# Pressure as a control on the minimum optical phonon frequency of ZnCd2SeS2 (P3m1)

Which pressure gives ZnCd2SeS2 (P3m1) a minimum optical phonon frequency of 31 cm⁻¹, within 1 cm⁻¹? We answer this with PET-MAD-S 1.6 calculations in UPET 0.3.1. Runs are available at 0, 1.5, 3, 4.5 and 6 GPa and at no other setting, so the answer must be one of these.

We start with 6 GPa and obtain 20 cm⁻¹. Our first choice is the setting at one end of the range, and the result is too low. Only one side is left to search. We continue with 4.5 GPa, which gives 24 cm⁻¹.

We fit a straight line to the last two runs and read off about 1.9 GPa. The run at 1.5 GPa, nearest to that, gives 31 cm⁻¹. We are now within the tolerance, so no further run is needed. The search takes three runs in total.